**Finding the pressure that gives ZrHf4N5 (R-3m) a chosen lattice parameter c**

The task is to find the pressure at which ZrHf4N5 (R-3m) has a lattice parameter c of 39.26 Å, to within 0.02 Å. The calculations use PET-OMat-S in UPET. Only the following settings are available for runs: 0, 3, 6 and 9 GPa.

At 9 GPa, the starting point, the result is 38.98 Å. Here pressure usually shortens the lattice parameters. With the value so far too low, that places the next run at 6 GPa, and the result there is 39.12 Å. A straight line through the last two runs reaches the target at about 3.0 GPa. The nearest available setting is 3 GPa, which gives 39.27 Å. We have reached the target of 39.26 Å within the tolerance, which ends the search.

The runs discussed so far are summarised below, in the sequence in which they were performed.

| pressure (GPa) | c (Å) |
|---|---|
| 9 | 38.98 |
| 6 | 39.12 |
| 3 | 39.27 |